The aim was to find the thickness of a film with (11-20) faces at which the electron affinity of MgZnHgTe3 (P3m1) reached 3.875 eV within 0.030 eV. This was determined from PBEsol calculations in Quantum ESPRESSO 7.5. The grid of settings comprised 4.5, 6.7, 9 and 11.2 Å only.

The initial setting was 4.5 Å, giving 3.364 eV.

Since the result from the extreme setting used first was too low, all remaining candidates lay on one side of it. The run with 6.7 Å followed and yielded 3.723 eV.

The value had moved towards the target without reaching it, so the search continued in the same direction at 9 Å, giving 3.874 eV.

This was within the tolerance, and the search ended.